We searched 10 crystals of three elements for one with a density of 4.32 g/cm³ (within 0.30 g/cm³). Candidates were calculated one after another with r2SCAN in the unnamed code. Each candidate's mean atomic mass was available before the search:

| candidate | mean atomic mass (u) |
|---|---|
| SiSn6O8 (F-43m) | 58 |
| RhIrW6 (Pm-3) | 175 |
| Ni2SiGe (Pmc2_1) | 55 |
| Be3CoO4 (I-42m) | 19 |
| BaTiS3 (cubic perovskite) | 56 |
| Cu2AgSn (P-6m2) | 88 |
| Ti2AlIr (P4/mmm) | 79 |
| Hf3AlC (Cmcm) | 115 |
| MgZn3Te4 (P3m1) | 91 |
| Ca3NbO4 (Pm-3m) | 35 |

We used a trend from earlier results for crystals of three elements: those with a higher mean atomic mass mostly have a higher density.

For Hf3AlC, the first candidate, the result was 11.04 g/cm³. The value was above the target. We moved to a lower mean atomic mass and took Ni2SiGe (55 u), which gave 7.19 g/cm³. This was too high, so a crystal with a lower mean atomic mass came next: Be3CoO4, whose mean atomic mass is 19 u. It gave 3.92 g/cm³. The last two results, on a straight line, pointed to a mean atomic mass of about 23 u. Among those left, Ca3NbO4 (35 u) was nearest. Its result was 4.53 g/cm³. This crystal met 4.32 g/cm³, which ended the search after four runs.